This section records a search for the biaxial strain in the (001) plane that brings the volume per atom of RbCaInP2 (P-4m2) to 33.324 Å³, with a tolerance of 0.100 Å³. All runs use MACE-MPA-0 in MACE. Calculations are available only at the following settings: -2.4, -1.2, 0, +1.2 and +2.4 %.

The first run, at 0 %, gives 34.339 Å³.

As the result to date is too high, and because stretching a crystal usually gives it more volume, the search moves to -2.4 %. This gives 33.306 Å³.

The result agrees with the target of 33.324 Å³ within the tolerance, so the search stops here.